At what pressure does GaInSeS (P-6m2) arrive at a minimum direct gap of 0.68 eV, give or take 0.01 eV? The search below answers this with PBE+D3(BJ) calculations in GPAW. Because runs can only be performed at 0, 2, 4 and 6 GPa, the question comes down to choosing among these settings.

To begin with, a run at 0 GPa gives 0.64 eV.

The search began at the edge of the range, where the result turned out too low. That narrowed the options to settings on one side only, and the following run, with 2 GPa, gives 0.68 eV. This is within the tolerance of the target value, so no further runs are needed.